# Selecting from films that contain indium by target band gap

Target: a band gap of 0.716 eV, within 0.080 eV, among 13 films that contain indium. Each candidate is calculated in turn using PBEsol in GPAW. For each candidate, the mean nearest-neighbour distance from earlier calculations is as follows.

| candidate | crystal structure | film | mean nearest-neighbour distance (Å) |
|---|---|---|---|
| Al2InP3(11-20) | P3m1 | 4.0 Å | 2.33 |
| GaIn2As3(100) | Imm2 | 8.4 Å | 2.51 |
| InSb(11-20) | wurtzite | 4.6 Å | 2.77 |
| InTlS2(11-20) | P6_3/mmc | 9.6 Å | 2.64 |
| InAgSe2(11-20) | P3m1 | 8.6 Å | 2.55 |
| InP(10-10) | wurtzite | 3.6 Å | 2.48 |
| In3SbAs2(100) | – | 8 Å, As at the surface | 2.93 |
| InTlSe2(101) | I4/mcm | 10.4 Å | 2.69 |
| Sc3In(111) | Cu3Au type | 7.7 Å | 3.11 |
| InSn(010) | C2/m | 8.5 Å | 3.22 |
| NbInO4(001) | P2/c | 10.3 Å | 1.92 |
| AlInTl2Se4(100) | I-42m | 12.0 Å | 2.66 |
| Sc2InN3(110) | I4/mmm | 4.5 Å | 2.16 |

The choice is guided by earlier results for films that contain indium: where the mean nearest-neighbour distance is larger, the band gap is mostly smaller. A first calculation, for InSn(010), gives 0.000 eV. The last result is too low, so a crystal with a smaller mean nearest-neighbour distance comes next: In3SbAs2(100), at 2.93 Å. It gives 0.000 eV. That is too low. The next candidate has a smaller mean nearest-neighbour distance: InTlS2(11-20) (2.64 Å), which gives 0.663 eV. Close enough to 0.716 eV, so this crystal is the one looked for.